Finding the share of Zn replaced by Mg that gives Zn3Be2O5 (Imm2) a chosen formation energy

The question is which share of Zn replaced by Mg brings the formation energy of Zn3Be2O5 (Imm2) to -2.5084 eV/atom, within 0.0500 eV/atom. Calculations with PBEsol in VASP 6.6.1 answer it. The available settings are 0, 33.3, 66.7 and 100 %. No others can be run.

Starting at 0 % yields -1.9463 eV/atom.

The first setting lay at the edge of the range. The resulting value was too high. The search could only continue in one direction. It continued with 33.3 %. The value there is -2.1811 eV/atom.

The linear estimate from the last two runs is about 80 %. The closest setting on offer is 66.7 %. The result is -2.4163 eV/atom.

The last step went the right way, but not far enough. The next run goes further, to 100 %. It gives -2.6467 eV/atom.

The search finds no suitable setting. 66.7 % and 100 % are adjacent, and -2.5084 eV/atom lies between their results. Both miss the tolerance. The best of the two is 66.7 %, at -2.4163 eV/atom. A linear estimate places the target at about 80 %.